We have 13 crystals that contain indium. We want one with a Young's modulus of 78.19 GPa, give or take 2.00 GPa. Each candidate is calculated in turn, using PET-MAD-S 1.6 in UPET. Earlier calculations give the volume per atom of each candidate. They are listed below.

```json
[
  {"candidate": "In4PN3 (P-43m)", "volume per atom (Å³)": 17.776},
  {"candidate": "Ga4InP5 (Cm)", "volume per atom (Å³)": 21.232},
  {"candidate": "GaIn3Sb4 (Pmm2)", "volume per atom (Å³)": 33.400},
  {"candidate": "GaIn2Sb2P (P3m1)", "volume per atom (Å³)": 29.754},
  {"candidate": "Al2InBi3 (P3m1)", "volume per atom (Å³)": 34.245},
  {"candidate": "In4P3N (P-43m)", "volume per atom (Å³)": 22.785},
  {"candidate": "InAg6Bi (Pmm2)", "volume per atom (Å³)": 19.547},
  {"candidate": "ZnInAg6 (P4/mmm)", "volume per atom (Å³)": 17.528},
  {"candidate": "Al3Ga2InPN5 (Cm)", "volume per atom (Å³)": 12.930},
  {"candidate": "ZnAlInS4 (R3m)", "volume per atom (Å³)": 20.434},
  {"candidate": "AlGaInP3 (I4mm)", "volume per atom (Å³)": 19.385},
  {"candidate": "GaIn2SbAs2 (P3m1)", "volume per atom (Å³)": 28.627},
  {"candidate": "Al5InSb5As (Pm)", "volume per atom (Å³)": 29.267}
]
```

We can use a trend seen in crystals that contain indium. Those with a larger volume per atom mostly have a lower Young's modulus.

First up: GaIn2Sb2P. We get a Young's modulus of 64.00 GPa. Since the value is too low, a crystal with a smaller volume per atom is chosen next. This is GaIn2SbAs2, with 28.627 Å³, and it gives 65.13 GPa. To bring the value up, the next candidate has a smaller volume per atom: Ga4InP5 (21.232 Å³). The result is 113.05 GPa. Since the value exceeds the target, the next candidate should have a larger volume per atom. This is In4P3N, at 22.785 Å³, which yields 78.89 GPa. This crystal is the one we were looking for.